The task is to pick out, from 9 crystals that contain oxygen, a crystal whose Debye temperature is 472 K within 10 K. Each candidate is calculated in turn with MACE-MPA-0+D3(BJ), using MACE 0.3.16. From earlier calculations, the volume per atom of each candidate is already known. Here they are:

```
candidate   structure  volume per atom (Å³)
Ca2TiSnO6       Fm-3m                  12.4
TiGeN2O            Cc                  15.1
Si2GeSnO8        Pmmm                   9.5
CaAl2Ga2O7        P-1                  13.1
LaLuAl2O6       P-3m1                  12.2
K3Na3Sb2O8         P2                  14.8
Si2CO6             C2                  10.5
BaHfP2O8        P-3m1                  15.2
TiZn2GeO6          R3                  10.3
```

Earlier results for crystals that contain oxygen show that those with a larger volume per atom mostly have a lower Debye temperature, so I used that to guide the choice. The first calculation, for TiGeN2O, gave 390 K. The value is too low, so the next choice was K3Na3Sb2O8, whose volume per atom is smaller at 14.8 Å³. It came out at 310 K. Against the rule of thumb, K3Na3Sb2O8 took the result further from the target. So the volume per atom is only part of the picture, and the search continues. Since the result is below the target, I moved to a smaller volume per atom and took Ca2TiSnO6 (12.4 Å³), which gave 523 K. From the two latest results, a straight line suggests a volume per atom of roughly 13.0 Å³. Among the remaining candidates, CaAl2Ga2O7 is closest with 13.1 Å³. Its result was 467 K. That matches the target of 472 K within the tolerance, so this is the crystal I was looking for. It took four runs to find it.